Selecting one of the films that contain chlorine by its electron affinity

Among 9 films that contain chlorine, we seek one whose electron affinity is 3.69 eV, to within 0.08 eV. Each candidate is calculated in turn with HSE06, using VASP 6.6.1. Before these calculations, the structures were relaxed with a different method, PBE.

Earlier work has established the band gap of all candidates. The values are as follows.

```
candidate          crystal structure    film  band gap (eV)
Cs2GaAgCl6(11-20)              P-3m1  14.8 Å            3.7
Na3BrCl2(11-20)                P-6m2   8.0 Å            5.4
NaCuCl2(11-20)                  P3m1   6.1 Å            3.8
AgCl(001)                  rock salt  11.2 Å            2.6
K6BrCl5(110)                    P2/m   7.9 Å            4.5
Na3I2Cl(11-20)                 P-3m1   6.6 Å            4.1
CuAgCl2(11-20)                  P3m1   7.9 Å            2.9
K2BrCl(11-20)                   R-3m   9.2 Å            5.1
Sn2SbCl(11-20)                  R-3m   4.5 Å            0.9
```

Since earlier results for films that contain chlorine show that a larger band gap mostly accompanies a smaller electron affinity, we let the band gap guide the choice.

The first candidate is Cs2GaAgCl6(11-20). Its electron affinity comes out as 2.92 eV.

This is too low, so a crystal with a smaller band gap is taken next: AgCl(001), with a band gap of 2.6 eV. It gives 3.99 eV.

A linear estimate from the last two results places the target near a band gap of 2.9 eV. The closest remaining candidate is CuAgCl2(11-20), with 2.9 eV. It yields 3.70 eV.

The result matches the target of 3.69 eV within the tolerance, so this is the crystal we were looking for.